**Screening crystals of space group I4_1/amd by elastic constant C12**

Our search covers 9 crystals of space group I4_1/amd. The target is an elastic constant C12 of 96 GPa with a tolerance of 3 GPa. Each step is one calculation with PET-OMAD-S in UPET.

Before we begin, it helps to see what is known. Earlier calculations give the following formation energies for the candidates.

| candidate | formation energy (eV/atom) |
|---|---|
| SrSi2 | −0.428 |
| P2Se | 0.145 |
| YScN2 | −1.928 |
| SiGe2 | 0.010 |
| Ge2C | 0.550 |
| ScInN2 | −0.913 |
| HfNbC2 | −0.855 |
| WB | −0.410 |
| HfTiC2 | −0.917 |

For crystals of space group I4_1/amd, earlier results suggest a pattern. Where the formation energy is higher, the elastic constant C12 is mostly lower. We let this guide the search. We begin with ScInN2. Its elastic constant C12 comes out as 105 GPa. Too high. To bring the value down, we move to a higher formation energy. The next candidate is HfNbC2 with −0.855 eV/atom, and it gives 98 GPa. That value is near enough to the target, and we stop here with this crystal.